Fermi velocity of MoN (NiAs type) as a function of strain along [11-20] under uniaxial stress

The strain along [11-20] under uniaxial stress is sought at which MoN (NiAs type) has a Fermi velocity of 6.64 ×10⁵ m/s, with a tolerance of 0.02 ×10⁵ m/s. Calculations with PBEsol in VASP decide the question. Calculations are available only at the following settings: 0, +1.5, +3 and +4.5 %.

Starting at 0 %, the result is 6.99 ×10⁵ m/s. An extreme setting was used first and gave a value above the target. The search is thus confined to the settings on the opposite side, of which +3 % is taken next. It yields 6.80 ×10⁵ m/s. A straight line through the two most recent runs puts the target at roughly +5.5 %. The next run uses +4.5 %, the closest possible setting, and yields 6.65 ×10⁵ m/s. The result lies within the tolerance, so the search ends here.